# Finding a crystal with a chosen formation energy among crystals that contain tungsten

In this example we had 10 crystals that contain tungsten and wanted to find one with a formation energy of −0.39 eV/atom, within 0.03 eV/atom. We calculated the formation energy with PET-OMAD-S in UPET 0.3.1, one candidate at a time. The mean atomic mass of each candidate was known beforehand and is listed below.

```
candidate         mean atomic mass (u)
W2Ge3 (I4/mmm)                  117.11
W4Mo3 (I4/mmm)                  146.17
WMo3N4 (P-3m1)                   65.96
Ti3WSi4 (Pm)                     54.97
AlW2 (Fmmm)                     131.55
WN (rock salt)                   98.92
WSb2 (Pnnm)                     142.45
WMoSi4 (Cmmm)                    65.36
NbW2 (CdI2 type)                153.53
HfW3C4 (P-43m)                   97.26
```

Among crystals that contain tungsten, a higher mean atomic mass had mostly gone together with a higher formation energy in earlier results. This pattern helped us decide which candidate to try.

We began with WSb2 and obtained a formation energy of 0.34 eV/atom. Since the value was too high, the next candidate needed a lower mean atomic mass. We took WMo3N4 (65.96 u), which gave −0.54 eV/atom. We were below the target. Following the rule of thumb, we tried HfW3C4, whose mean atomic mass of 97.26 u is higher. The result was 0.29 eV/atom. This search did not find a crystal, and it is worth seeing why it stopped. The results so far, read through the search rule, placed the wanted mean atomic mass between 65.96 u and 97.26 u, and no untried candidate lay in that range. The closest one was WMo3N4, with −0.54 eV/atom. In total the search took three runs.